The task is to identify, among 14 crystals that contain oxygen, a crystal whose band gap equals 3.7 eV within 0.2 eV. Calculations are performed with HSE06@PBE in GPAW for one candidate at a time. Before these calculations, the crystal structures had been relaxed with r2SCAN+D3(BJ). Already available for every candidate is the mean atomic mass, listed in the following table.

```
candidate	mean atomic mass (u)
Si2H2O3 (R-3)	15.2
SnO (Pmn2_1)	67.4
Si3GeC2O4 (C2)	24.5
Hg2TeO3 (Pma2)	96.1
LiHO (P4/nmm)	8.0
CaH2O2 (P-3m1)	14.8
ZnCdH4O4 (P2/m)	24.6
MgGeO3 (P4mm)	29.0
ZnSn5O6 (Pmm2)	62.9
ZnH2O2 (P-3m1)	19.9
Hg4TeSO8 (P2)	77.9
ZnSnO2 (P4/nmm)	54.0
MgCd2SnO4 (Amm2)	54.0
Hg2MoO4 (P2_1/c)	80.2
```

Since earlier results for crystals that contain oxygen show a smaller band gap mostly accompanying a higher mean atomic mass, this relation serves as a guide in the search.

The calculation for LiHO, the first candidate, yields 6.2 eV. This is too high, so the next candidate should have a higher mean atomic mass. We choose ZnSnO2, whose mean atomic mass is 54.0 u, and obtain 1.8 eV. By a straight line through the last two results, the target lies near a mean atomic mass of 34.1 u. MgGeO3 comes closest among the rest (29.0 u) and gives 3.3 eV. From the last two results on a straight line, the target lies at about 22.3 u in mean atomic mass. The run on Si3GeC2O4 (24.5 u) gives 3.7 eV. Since the value falls inside the tolerance, the search ends here with this crystal as the one sought.